Which of 13 films with (001) faces has an ionisation energy of 3.82 eV, within 0.10 eV? To answer this, the ionisation energy was calculated for one candidate at a time with PBEsol in VASP. The band gap of each candidate, known from earlier calculations, is listed in the following table.

| candidate | crystal structure | film | band gap (eV) |
|---|---|---|---|
| MgZnO2(001) | I4_1/amd | 4.3 Å | 1.23 |
| Y2HfO5(001) | Cmcm | 5.4 Å | 2.57 |
| MgGeO3(001) | C2/m | 6.2 Å | 2.97 |
| YCrO3(001) | Pnma | 7.8 Å | 0.33 |
| SrCaSi(001) | Pnma | 18.0 Å | 0.31 |
| KCl(001) | rock salt | 12.5 Å | 5.01 |
| Si3Sn(001) | Cmcm | 8.0 Å, H-capped | 1.09 |
| PbSe(001) | rock salt | 9.1 Å | 0.68 |
| Na3SbS4(001) | I-43m | 7.1 Å | 2.19 |
| Zn2Te3O8(001) | C2/c | 17.3 Å | 3.27 |
| BaCeO3(001) | Pnma | 12.4 Å | 2.08 |
| Zr3Ge2O10(001) | – | 8 Å, Ge at the surface | 2.58 |
| In3Au2I5(001) | – | 12 Å, Au at the surface | 1.07 |

Earlier results for films with (001) faces show that those with a larger band gap mostly have a higher ionisation energy. This trend guided the choice of candidates.

First in line is SrCaSi(001), yielding 2.52 eV.

Since the value is below the target, the next choice is MgZnO2(001), whose band gap is larger at 1.23 eV. The result is 4.60 eV.

A straight line through the last two results puts the target at a band gap of about 0.89 eV. Of the remaining candidates, In3Au2I5(001) comes nearest (1.07 eV) and gives 5.48 eV.

With In3Au2I5(001), the result departs from the target instead of approaching it, so the band gap cannot be the only factor. As the value is above the target, YCrO3(001) is chosen next for its smaller band gap of 0.33 eV, and it gives 3.86 eV.

The search thus ends with this crystal, which meets the target within the tolerance.